Goal: find the strain along [001] under uniaxial stress at which the volume per atom of PbSe (rock salt) reaches 29.8 Å³, within 0.1 Å³. We run SCAN calculations in VASP. The only settings we can calculate are 0, +1.5, +3 and +4.5 %.

Starting point 0 %. Result: 29.1 Å³.

The value so far is too low. Since stretching a crystal usually gives it more volume, the next run moves to +3 %, which gives 29.8 Å³.

This meets the target of 29.8 Å³, so no further runs are needed.